We look for the thickness of a film with (11-20) faces that brings the mean nearest-neighbour distance of ScInS2 (P6_3/mmc) to 2.572 Å, with a tolerance of 0.002 Å. Each run uses HSE06 in the unnamed plane-wave code. For this task, you pick your runs from 3.7, 5.5, 7.3 and 9.2 Å and from nothing else.

You start at 7.3 Å and obtain 2.582 Å. Too high, and with only one point you cannot tell the direction. The next run, at 9.2 Å, gives 2.609 Å.

Wrong direction: the next run, at 5.5 Å, lies on the other side and gives 2.577 Å. The direction is right and the step too small. A run at 3.7 Å, further on, gives 2.572 Å. The value is within the tolerance, and the search ends after four runs.